Which of these 8 crystals of space group Imm2 that contain germanium reaches a density of 4.723 g/cm³, to within 0.040 g/cm³? To find out, we run PBEsol calculations in SIESTA, one crystal after another. The table below lists the mean atomic mass of each candidate, which is already known.

\begin{tabular}{lr}
\hline
candidate & mean atomic mass (u) \\
\hline
Si3Ge4Sn2C & 62.42 \\
SiGe & 50.36 \\
Mg2Zn2SiGeO8 & 29.15 \\
Sc2GeTe3Se & 89.19 \\
GeSn8C & 103.43 \\
Ge9Sn & 77.24 \\
SiGe9 & 68.18 \\
Ba2Si3Ge & 71.92 \\
\hline
\end{tabular}

Earlier results for crystals of space group Imm2 that contain germanium show that those with a higher mean atomic mass mostly have a higher density. This guides which candidate to try next. First up is GeSn8C. The calculation gives a density of 5.780 g/cm³. Above target. Going to a lower mean atomic mass, we calculate Si3Ge4Sn2C (62.42 u) and get 4.789 g/cm³. The result is above the target. Next is SiGe, whose mean atomic mass is lower at 50.36 u, and it comes out at 3.863 g/cm³. This is where the search stops. Judging by the results and the guiding rule, a matching crystal would have a mean atomic mass somewhere between 50.36 u and 62.42 u. Among the candidates not yet tried, none lies there. The closest result so far is 4.789 g/cm³, for Si3Ge4Sn2C.